Among 13 crystals of space group Cmcm that contain fluorine, the one with a band gap of 6.80 eV, within 0.30 eV, was sought by calculating one candidate after another with PBE in VASP.

The table below lists the formation energy of each candidate, as known from earlier calculations.

\begin{tabular}{lr}
\hline
candidate & formation energy (eV/atom) \\
\hline
LiZnF3 & -2.4978 \\
NaBF4 & -2.9424 \\
NaCoF3 & -2.1189 \\
LiMgF3 & -3.2342 \\
CuBF4 & -2.1902 \\
LiBF4 & -2.9470 \\
CaLiF3 & -3.3531 \\
AlF3 & -3.5398 \\
Li2AuF5 & -1.9797 \\
AgBF4 & -2.2905 \\
Li2AgF5 & -1.9867 \\
NaCrF3 & -2.3809 \\
Cd2SnF6 & -2.1919 \\
\hline
\end{tabular}

Earlier results for crystals of space group Cmcm that contain fluorine show that those with a higher formation energy mostly have a smaller band gap, and this guided the choice of candidates.

For NaCrF3, the first candidate, the calculated band gap is 0.00 eV. Being too low, the result leads to AlF3, a candidate with a lower formation energy of −3.5398 eV/atom. Its calculation gives 7.48 eV. A straight line through the last two results puts the target at a formation energy of about −3.4344 eV/atom. Of the candidates left, CaLiF3 comes nearest, at −3.3531 eV/atom, and it gives 6.65 eV. This is the crystal the search was looking for, so no further candidates were examined.